A minimum direct gap of 1.01 eV, within 0.10 eV, is the target. The 9 candidates are films that contain titanium, and each is calculated individually with r2SCAN in VASP 6.6.1. The table below lists the mean nearest-neighbour distance for each candidate. The values come from earlier calculations.

| candidate | crystal structure | film | mean nearest-neighbour distance (Å) |
|---|---|---|---|
| Sr2ZrTiO6(100) | I4/m | 11.2 Å | 2.0537 |
| Zr2HfTiO8(010) | Cmmm | 6.8 Å | 1.9514 |
| TiRuTe(110) | half-Heusler | 8.6 Å | 2.5130 |
| TiSiC2(11-20) | P3m1 | 6.5 Å | 1.8636 |
| ZrHfTi2O8(010) | Imm2 | 10.1 Å | 1.9178 |
| ZrTiO4(010) | P2_1/m | 3.8 Å | 1.8622 |
| CaTiO3(001) | Pnma | 5.3 Å | 1.9394 |
| HfTiSe4(010) | P2_1/m | 7.7 Å | 2.4554 |
| HfTiS4(010) | Pc | 12.4 Å | 2.3892 |

Earlier results for films that contain titanium point to a relation between mean nearest-neighbour distance and minimum direct gap. A larger mean nearest-neighbour distance mostly comes with a smaller minimum direct gap. The search is guided by this relation.

The first calculation is for CaTiO3(001). It yields a minimum direct gap of 3.52 eV. The result is above the target. The next candidate, HfTiS4(010), has a larger mean nearest-neighbour distance of 2.3892 Å and gives 1.20 eV. A straight line through the last two results puts the target at a mean nearest-neighbour distance of about 2.4260 Å. Of the crystals left, HfTiSe4(010) comes nearest (2.4554 Å) and gives 1.09 eV. With this result, the target of 1.01 eV is met within the tolerance. The crystal sought has thus been found.